Which of the films that contain carbon had the wanted band gap

Among 9 films that contain carbon, one was sought with a band gap of 3.6 eV, within 0.1 eV. The PBEsol calculations, run in VASP 6.6.1, took one candidate at a time.

The mean nearest-neighbour distance of the candidates had been calculated before, and the values appear in the table below.

| candidate | crystal structure | film | mean nearest-neighbour distance (Å) |
|---|---|---|---|
| CrMoCN(11-20) | P3m1 | 7.0 Å | 1.9524 |
| NaC(110) | I4_1/acd | 4.7 Å | 1.8742 |
| ZrSiC2(10-10) | P6_3mc | 14.2 Å | 1.9423 |
| Ru2SiC(100) | P2_1 | 4.4 Å | 2.0481 |
| TiTaCN(11-20) | R3m | 4.6 Å | 2.0868 |
| Zr2TaC2N(001) | I4/mmm | 6.8 Å | 2.1892 |
| HfTa2C3(10-10) | P-3m1 | 11.0 Å | 2.1115 |
| ScAlTeC(11-20) | R3m | 15.2 Å | 2.1348 |
| Si2GeC(100) | Pmn2_1 | 6.8 Å | 1.9754 |

Earlier results for films that contain carbon showed that those with a larger mean nearest-neighbour distance mostly had a smaller band gap, and this guided the choice.

1. The first candidate was Zr2TaC2N(001), with a band gap of 0.0 eV.
2. The result fell short, so a crystal with a smaller mean nearest-neighbour distance came next. NaC(110), at 1.8742 Å, gave 3.8 eV.
3. With the result too high, the next pick was ZrSiC2(10-10), whose mean nearest-neighbour distance was larger at 1.9423 Å. It gave 0.2 eV.

That was where the search stopped. Both the earlier results and the guiding rule pointed to a mean nearest-neighbour distance between 1.8742 Å and 1.9423 Å, but none of the remaining candidates sat in that window. NaC(110) had come closest, at 3.8 eV.